Search among crystals that contain gallium for a given effective electron mass

Task: among 8 crystals that contain gallium, find one with an effective electron mass of 0.226 mₑ (tolerance 0.009 mₑ). Method: PBE+D3(BJ), in Quantum ESPRESSO, one candidate per run. All structures were first relaxed with PBE. The band gap of each candidate is known from earlier calculations:

```json
[
  {"candidate": "AlGaCu2S4", "structure": "I-4", "band gap (eV)": 1.014},
  {"candidate": "Al2GaN3", "structure": "Immm", "band gap (eV)": 2.474},
  {"candidate": "GaInP2", "structure": "P3m1", "band gap (eV)": 0.649},
  {"candidate": "GaPO4", "structure": "P3_121", "band gap (eV)": 4.450},
  {"candidate": "GaIn3O6", "structure": "R3", "band gap (eV)": 1.158},
  {"candidate": "GaAlP2", "structure": "P3m1", "band gap (eV)": 1.577},
  {"candidate": "GaBP2", "structure": "R3m", "band gap (eV)": 0.491},
  {"candidate": "AlGaIn2O6", "structure": "Pm", "band gap (eV)": 1.610}
]
```

Among crystals that contain gallium, a larger band gap has mostly gone with a larger effective electron mass in earlier results. The choice of candidate follows this trend.

For GaIn3O6, the first candidate, the effective electron mass is 0.152 mₑ.

Too low. Next candidate, larger in band gap: AlGaIn2O6 (1.610 eV), with 0.220 mₑ.

This crystal is the one sought, and the search ends.